The question is which of 13 point defects in crystals that contain selenium has a change in volume per atom of -2.3 %, within 0.1 %. The change in volume per atom is calculated with PBE+D3(BJ) in VASP 6.6.1, one candidate at a time.

Based on earlier calculations, the candidates have the following distance to the site's neighbours:

```
candidate,crystal structure,defect,mean distance to neighbours (Å)
GaInSe2,P3m1,8.33% Ge,2.5876
HfSe2,CdI2 type,"In-doped, −1.5% biaxial strain in the (0001) plane, cell of 27 atoms",2.7464
W3MoSe8,Pmm2,12.5% Br,2.6512
WMoTe2Se2,P3m1,"Bi-doped, cell of 24 atoms",2.8697
ZrHfSe3S,P3m1,"As-doped, cell of 24 atoms",2.6571
GaSe,P-6m2,"In-doped, cell of 32 atoms",2.6116
ZrHf3Se8,P-3m1,"P-doped, cell of 36 atoms",2.5383
Al4TeSeS2,P3m1,"Cl-doped, cell of 32 atoms",2.6277
Bi5SbTe5Se4,P3m1,8.33% I,3.1993
TaMoSe2S2,R3m,"P-doped, cell of 24 atoms",2.4415
Al4TeSe2S,P3m1,"Zn-doped, +0.75% biaxial strain in the (0001) plane, cell of 32 atoms",2.4817
Sb4Te3Se3,P-1,"Bi-doped, cell of 30 atoms",3.0840
ZrHfSeS3,P3m1,"As-doped, cell of 36 atoms",2.6846
```

Going by earlier results for point defects in crystals that contain selenium, those with a larger distance to the site's neighbours mostly have a larger change in volume per atom. This guides which one to try.

Starting with Bi-doped WMoTe2Se2, the result is 0.0 %.

To bring the value down, Zn-doped Al4TeSe2S is next, as its distance to the site's neighbours is smaller (2.4817 Å). The result is -2.3 %.

This crystal matches -2.3 % within tolerance, which ends the search.